The task is to find the pressure at which Ir (fcc) has a Young's modulus of 670.8 GPa, to within 3.0 GPa. The Young's modulus is calculated with PBEsol in VASP 6.6.1. We are restricted to runs at 0, 4, 8 and 12 GPa.

Starting at 0 GPa, we obtain 605.2 GPa. Next comes 4 GPa, which gives 628.2 GPa. It is chosen because the first run, made at the extreme setting, gave a value that was too low, so only settings on the opposite side are left to try. From a straight line through the two latest points, the target should be near 11.4 GPa. At 12 GPa, the nearest possible setting, we get 672.8 GPa. Since this value lies within the tolerance, no further run is needed.